## Search for a specified Grüneisen parameter among crystals that contain palladium

Among 15 crystals that contain palladium, a crystal with a Grüneisen parameter of 2.822 within 0.060 is sought. The Grüneisen parameter is obtained for one candidate after another from PET-OMAD-S calculations in UPET. The following table summarises the bulk modulus of the candidates, taken from earlier calculations.

```
candidate       structure  bulk modulus (GPa)
Sc4NiPd3Sb4         P-43m              103.35
AuPd               P4/mmm              177.32
PdSi                P2_13              169.82
SrPd2Si2           I4/mmm               95.36
Pd2Si        antifluorite              173.79
PdRu               P4/mmm              262.10
Hg2Pd              P4/mmm               82.99
Pd3PtAs8              R-3              124.11
TaPd2                Immm              215.55
CsRb3Pd2C4             Cm               33.22
CsRbPdC2             P3m1               32.70
MgPd3          Cu3Au type              147.54
LuPd2Si2           I4/mmm              133.90
Ga2Pd        antifluorite              105.47
PdBiSe              P2_13               89.19
```

The selection relies on a trend seen in earlier results for crystals that contain palladium: those with a higher bulk modulus mostly have a larger Grüneisen parameter. A first calculation, for CsRb3Pd2C4, gives 1.356. To raise the result, the next crystal has a higher bulk modulus: TaPd2, at 215.55 GPa. Its calculation gives 2.320. The result lies below the target, so PdRu is taken next because of its higher bulk modulus of 262.10 GPa. It gives 2.820. This is the crystal in question, and no further candidates are examined.